Among 8 crystals that contain indium, I looked for one with an effective electron mass of 0.194 mₑ to within 0.010 mₑ. The calculations were done with revPBE+D3(BJ) in CP2K, one candidate at a time. The crystal structures were relaxed beforehand with a different method, r2SCAN. For reference, these are the band gaps of the candidates, known from earlier calculations:

```
candidate         band gap (eV)
AlGaInAs3 (Pm)              0.5
Al2GaIn3As6 (Pm)            0.3
AlInS3 (Cm)                 1.5
AlIn2As3 (Pm)               0.3
AlInPO5 (P1)                3.1
Al2Ga3InAs6 (Pm)            0.6
AlInO3 (Cm)                 2.2
AlInSe3 (Cm)                0.7
```

In earlier results for crystals that contain indium, the ones with a larger band gap were mostly also the ones with a larger effective electron mass, and that guided the order of the search.

The first calculation, for AlInSe3, gave 0.138 mₑ. Since the result is below the target, I moved to a larger band gap and took AlInO3 (2.2 eV), which gave 0.274 mₑ. From the two latest results, a straight line suggests a band gap of roughly 1.3 eV. Among the remaining candidates, AlInS3 is closest with 1.5 eV. Its result was 0.188 mₑ. With 0.188 mₑ, AlInS3 meets the target of 0.194 mₑ. In all, this took three runs.